Using the pressure to reach a given lattice parameter c for Sr2IrS2O2 (I4/mmm)

Using Quantum ESPRESSO with PBEsol, we search for the pressure at which the lattice parameter c of Sr2IrS2O2 (I4/mmm) equals 14.2234 Å within 0.0300 Å. The set of available settings is limited to 0, 2.5, 5 and 7.5 GPa.

We start at 0 GPa, which gives 14.6428 Å. The value so far is too high. Since pressure usually shortens the lattice parameters, the next setting should be 5 GPa, which gives 14.2244 Å. The target of 14.2234 Å is reached at 5 GPa, which gives 14.2244 Å. This took two runs.